Among 13 crystals of three elements, which one has a Debye temperature of 98.15 K to within 20.00 K? I find out by calculating candidates one by one with revPBE, in GPAW 26.7.0.

Earlier calculations give the following values of mean nearest-neighbour distance for the candidates.

| candidate | structure | mean nearest-neighbour distance (Å) |
|---|---|---|
| CsPbI3 | cubic perovskite | 3.531 |
| VAlFe2 | Heusler | 2.489 |
| Al2SbAs | P-4m2 | 2.574 |
| Al2SbAs | P3m1 | 2.559 |
| LiZnP | half-Heusler | 2.515 |
| GaBP2 | P3m1 | 2.107 |
| InAlSb2 | P-4m2 | 2.763 |
| RbPbI3 | cubic perovskite | 3.515 |
| YPtBi | half-Heusler | 2.934 |
| Mg4GeSn | P4/mmm | 2.861 |
| GaAlAs2 | P3m1 | 2.503 |
| LiZnAs | half-Heusler | 2.611 |
| GaAlP2 | P3m1 | 2.403 |

The choice is guided by a trend seen earlier for crystals of three elements. Where the mean nearest-neighbour distance is larger, the Debye temperature is mostly lower.

Beginning with Mg4GeSn, I get 346.57 K. Too high. I therefore pick RbPbI3, whose mean nearest-neighbour distance is larger at 3.515 Å, and obtain 104.12 K. With this result the crystal matches the target, and I stop.